**Adjusting the strain along [11-20] under uniaxial stress to reach a wanted volume per atom in LaH2F (P6/mmm)**

Exercise: find the strain along [11-20] under uniaxial stress for which the volume per atom of LaH2F (P6/mmm) equals 17.18 Å³ to within 0.02 Å³. We use PET-OMAD-S, as implemented in UPET 0.3.1. Runs are possible only at the settings -2, -1, 0, +1 and +2 %.

A first calculation at +1 % yields 17.21 Å³. We have a value that is too high. It is known that stretching a crystal usually gives it more volume. That points the search toward 0 %. With 0 % we obtain 17.12 Å³. The results for 0 % and +1 % lie on either side of 17.18 Å³. These two settings are neighbours. Neither is within the tolerance. We therefore keep +1 %, whose result is 17.21 Å³. The target would be reached at about +0.7 % on a straight line between them.